Density of ZrTi3O8 (P-4m2) as a function of biaxial strain in the (001) plane

The question is at which biaxial strain in the (001) plane the density of ZrTi3O8 (P-4m2) comes to 4.014 g/cm³ to within 0.006 g/cm³. It is answered by calculations with PBE in VASP. The protocol allows calculations at -2.4, -1.2, 0, +1.2 and +2.4 % and at no intermediate or further settings.

Starting at -2.4 %, the calculation yields 4.100 g/cm³.

At this stage the result is too high, and stretching a crystal usually lowers its density. Setting 0 % is therefore run next. It gives 4.045 g/cm³.

The last two runs, joined by a straight line, place the target at about +1.4 %. At +1.2 %, the nearest setting available, the result is 4.011 g/cm³.

The result agrees with the target of 4.014 g/cm³ to within the tolerance, so the search is complete after three runs.